# Biaxial strain in the (100) plane and the mean nearest-neighbour distance of In5As4P (Imm2)

Goal: find the biaxial strain in the (100) plane at which the mean nearest-neighbour distance of In5As4P (Imm2) reaches 2.6156 Å, within 0.0008 Å. Calculations with GFN1-xTB in tblite are used to answer this. We can run at 0, +0.75, +1.5 and +2.25 %, with nothing in between.

At +1.5 %, the first calculation returns 2.6206 Å.

Result too high at this point. It is known that stretching a crystal usually moves its atoms apart. Following that, 0 % was tried and gave 2.6105 Å.

Drawing a straight line through the two latest results puts the target at about +0.76 %, so +0.75 % is used as the nearest available setting. Result: 2.6155 Å.

That is within tolerance, so the search stops here.